Runs with PBEsol in GPAW are to find the biaxial strain in the (0001) plane at which the in-plane stress of TiTaAlC (P-3m1) is 4.84 GPa, within 1.00 GPa. Settings other than -3, -1.5, +1.5 and +3 % cannot be run.

At -3 % the result is -12.95 GPa. Because more stretching needs more tensile stress and the current value is too low, -1.5 % is tried next. It gives -6.12 GPa. A straight line through the last two runs reaches the target near +0.9 %. The nearest available setting is +1.5 %, which gives 5.45 GPa. This is within tolerance, and the search ends after three runs.